Selecting from crystals with the wurtzite structure by minimum optical phonon frequency

There are 12 candidates, all of them crystals with the wurtzite structure. We want one with a minimum optical phonon frequency of 78.53 cm⁻¹, accurate to 7.00 cm⁻¹. The calculations use PBE, run in SIESTA 5.4.2.

For each candidate, the mean nearest-neighbour distance is known from earlier work. We list them here.

```
candidate  mean nearest-neighbour distance (Å)
MgTe                                      2.83
LiI                                       2.80
BP                                        1.98
TaN                                       1.98
AlN                                       1.91
CdSe                                      2.69
WN                                        2.01
CdS                                       2.58
GaN                                       1.97
CdO                                       2.23
AlP                                       2.39
CuH                                       1.73
```

Among crystals with the wurtzite structure, a larger mean nearest-neighbour distance mostly goes with a lower minimum optical phonon frequency. This is known from earlier results. It helps us choose the next candidate.

1. A first calculation for BP yields a minimum optical phonon frequency of 215.10 cm⁻¹.
2. Too high. Next comes LiI, with a larger mean nearest-neighbour distance of 2.80 Å. It yields 27.05 cm⁻¹.
3. A straight line through the last two results puts the target at a mean nearest-neighbour distance of about 2.58 Å. Of the remaining crystals, CdS comes nearest, with 2.58 Å. It gives 45.44 cm⁻¹.
4. A linear estimate from the last two results suggests a mean nearest-neighbour distance of about 2.18 Å. Among those left, CdO is nearest, at 2.23 Å. Its result is 58.78 cm⁻¹.
5. That value is too low. A smaller mean nearest-neighbour distance should help, so we try WN (2.01 Å). The result is 82.15 cm⁻¹.

This lies within the tolerance. The search therefore stops at this crystal.